### Selecting among films that contain indium by ionisation energy

Goal: an ionisation energy of 4.90 eV, within 0.08 eV, among 9 films that contain indium. Candidates are run singly with LDA in SIESTA. Structural relaxation was done separately, with PBE, before these runs.

The band gap of each candidate is known from earlier calculations and is listed below.

```
candidate        crystal structure                    film  band gap (eV)
In2Ge2O7(110)                 C2/m                  15.9 Å            1.2
In3As2P(11-20)                P3m1                   4.3 Å            1.7
In4AsP2N(11-20)                R3m                   4.1 Å            1.6
AlIn2N3(100)                Cmc2_1                  15.4 Å            0.8
AlGaInAs3(010)                Imm2                  10.4 Å            0.8
AlInO3(100)                   C2/m                  12.8 Å            2.2
Li2InCuP2(001)                   –  7 Å, Li at the surface            0.6
In5Sb2As3(100)                Imm2                   9.0 Å            0.7
GaIn2As3(11-20)               P3m1                   4.3 Å            1.5
```

In earlier results for films that contain indium, the band gap and the ionisation energy mostly rise together. A candidate with a larger band gap is therefore expected to have a higher ionisation energy.

The first candidate is GaIn2As3(11-20), with an ionisation energy of 5.35 eV. The result is above target. Next is In2Ge2O7(110), with a smaller band gap of 1.2 eV, giving 7.54 eV. The rule of thumb fails for In2Ge2O7(110): its result is further from the target. Factors besides band gap play a part. In5Sb2As3(100) follows, chosen for its smaller band gap of 0.7 eV. Result: 4.90 eV. The result lies within the tolerance, so the search stops at this crystal.